# Co2MoB4 (Immm): setting the strain normal to the plane by biaxial strain in the (010) plane

Target: a strain normal to the plane of 2.1 % ± 0.2 % for Co2MoB4 (Immm), by adjusting the biaxial strain in the (010) plane. Calculations: vdW-DF-cx, SIESTA. The calculations can be run at -3, -1.5, +1.5 and +3 % and at no other settings.

Starting at +3 %, the result is -2.1 %. So far the result is too low. It is known that a crystal that is stretched in a plane usually gets thinner across it, so -1.5 % is the next setting to try. It gives 1.1 %. A straight line through the last two runs reaches the target at about -2.9 %. The nearest available setting is -3 %, which gives 2.2 %. This meets the target of 2.1 % within tolerance, and the search ends after three runs in total.